The question is at which share of Zn replaced by Hg the band gap of ZnCd3S4 (Cm) reaches 1.056 eV, within 0.030 eV. I answered it with r2SCAN calculations in VASP. Runs are limited to 0, 33.3, 66.7 and 100 %, and no other settings are available.

First run: 0 %, giving 1.733 eV. Since the first run used an extreme setting and its value was too high, the search can only move one way from there. The next run, with 33.3 %, gave 1.497 eV. From the last two runs, a linear estimate gives about 96 %. The next run is at 100 %, the closest setting available, and it gives 1.058 eV. This one is inside the tolerance, which ends the search.